The search covers 15 films that contain tellurium, with an electron affinity of 3.874 eV, within 0.040 eV, as the aim. One candidate at a time is calculated with PBE in CP2K.

The band gap of each candidate, known from earlier calculations, is listed below.

| candidate | crystal structure | film | band gap (eV) |
|---|---|---|---|
| CdPbTe2(11-20) | R-3m | 4.5 Å | 1.06 |
| Zn5Te2SeS2(010) | Imm2 | 8.2 Å | 1.48 |
| ZnTe(110) | zinc blende | 13.1 Å | 1.65 |
| YCuTeO(11-20) | P3m1 | 4.0 Å | 1.93 |
| Sc2GeTe2Se2(100) | Imm2 | 8.6 Å | 0.55 |
| InCuTe2(010) | C2/m | 4.1 Å | 1.49 |
| SnTe(001) | rock salt | 16.0 Å | 0.43 |
| InSbTe3(010) | Cc | 12.2 Å | 0.83 |
| LiInTe2(110) | I-42d | 4.6 Å | 1.68 |
| Zn2TeSe(11-20) | P3m1 | 8.4 Å | 1.85 |
| CdSnTe3(11-20) | R3m | 4.4 Å | 1.05 |
| Pb3TeSeS(11-20) | P3m1 | 4.4 Å | 1.51 |
| HgTe(110) | – | 14 Å, Te at the surface | 0.31 |
| Cd3TeSeS(100) | Imm2 | 4.4 Å | 1.68 |
| CdHgTeS(11-20) | R3m | 8.9 Å | 1.02 |

For films that contain tellurium, earlier results show that a larger band gap mostly goes with a smaller electron affinity, and this guides the choice.

The search starts with CdSnTe3(11-20), which gives 3.981 eV. Too high. Moving to a larger band gap, the next candidate is CdPbTe2(11-20) (1.06 eV), which gives 3.867 eV. The search ends with CdPbTe2(11-20), whose value of 3.867 eV meets the target, after two runs.